To pin down the strain along [010] under uniaxial stress at which Al4Ni3 (C2/m) had a transverse strain of 0.35 %, within 0.03 %, a series of PBEsol runs was made in VASP. Only a fixed set of settings was available for the simulations: -1, -0.5, +0.5 and +1 %.

At +0.5 %, the starting point, the result was -0.16 %. With the current value too low, the search drew on a basic fact: a crystal that is stretched in one direction usually shrinks across it. Following it, the next run was made at -1 % and gave 0.36 %. That settled it. The result lay within the tolerance, and two runs had been enough. Interpolated from the runs, the setting for exactly 0.35 % came out at about -0.971 %.